Density of Ta (bcc) as a function of biaxial strain in the (001) plane

Which biaxial strain in the (001) plane gives Ta (bcc) a density of 16.91 g/cm³ within 0.01 g/cm³? Calculations with PET-OMAD-S in UPET 0.3.1 answer this. Only 0, +0.5, +1 and +1.5 % can be used as settings for the runs.

We start at +1 % and obtain 16.94 g/cm³.

The current value is too high. It is known that stretching a crystal usually lowers its density. Accordingly, +1.5 % comes next and yields 16.89 g/cm³.

No available setting reaches the target of 16.91 g/cm³ within the tolerance. The target lies between the results at the neighbouring settings +1 % and +1.5 %, but neither is close enough. The closest is +1.5 %, with 16.89 g/cm³. A straight line between the two results reaches 16.91 g/cm³ at about +1.30 %.